### A crystal with a target effective electron mass from a set of crystals that contain germanium

The aim is to find which of 11 crystals that contain germanium has an effective electron mass of 0.293 mₑ, within 0.010 mₑ. The effective electron mass is calculated with rev-vdW-DF2 in CP2K 2026.2, one candidate at a time.

Earlier calculations give the band gap of each candidate, listed below.

```
candidate           band gap (eV)
GeBi2Sb2Te7 (P3m1)           0.30
GeBiSbTe4 (R3m)              0.41
GeSnSe2 (Pmn2_1)             0.50
Ge3SnTe2Se2 (Pm)             0.43
SiGe3Sn2N8 (Pm)              1.22
SiGe4PbN8 (C2/m)             0.52
ScGe2SbS5 (P3m1)             0.67
Ge4SeS3 (R3m)                0.43
ScGe2SbTe5 (P3m1)            0.42
Si3GeO8 (Cmmm)               3.49
Si2Ge3SnN8 (Pm)              2.02
```

In crystals that contain germanium, earlier results link a larger band gap mostly to a larger effective electron mass. This trend guides which candidate comes next.

The first candidate is SiGe4PbN8, with an effective electron mass of 0.153 mₑ.

To raise the result, SiGe3Sn2N8 is chosen for its larger band gap of 1.22 eV. It gives 0.215 mₑ.

The last two results, joined by a straight line, point to a band gap of about 2.10 eV. The nearest candidate left is Si2Ge3SnN8 (2.02 eV), which gives 0.291 mₑ.

With the target of 0.293 mₑ met within tolerance, this crystal ends the search. In total, three runs were made.